### Setting biaxial strain in the (001) plane so that CoPt3Ge4 (Pm) has the wanted density

Target: a density of 12.075 g/cm³ for CoPt3Ge4 (Pm), with a tolerance of 0.020 g/cm³. The setting to vary is the biaxial strain in the (001) plane, and the calculations use PBE in VASP. We can only run the calculations at 0, +0.75, +1.5 and +2.25 %.

Run one is at 0 %. It gives 12.202 g/cm³.

The current value is too high. From physics, stretching a crystal usually lowers its density. That points us to +0.75 %, and the run gives 12.115 g/cm³.

We keep going in the same direction, to +1.5 %, since the last step did not go far enough. The result is 12.029 g/cm³.

Between the neighbouring settings +0.75 % and +1.5 % lies the target of 12.075 g/cm³, and neither result is within the tolerance. The nearest is +0.75 %, at 12.115 g/cm³. Linear interpolation between the two results places the target at roughly +1.10 %.